At which pressure does the density of CuSn (NiAs type) reach 8.183 g/cm³, within 0.020 g/cm³? Calculations with vdW-DF-cx in SIESTA 5.4.2 answer this. Runs are possible at 0, 2, 4 and 6 GPa and at no other setting.

A first run is made at 0 GPa, and it gives 8.028 g/cm³.

It is known that pressure raises the density. Since the value so far is too low, this points the search toward 2 GPa, and that setting gives 8.194 g/cm³.

Since this value lies within the tolerance, no further run is needed.

An interpolation between the runs places exactly 8.183 g/cm³ at about 1.87 GPa.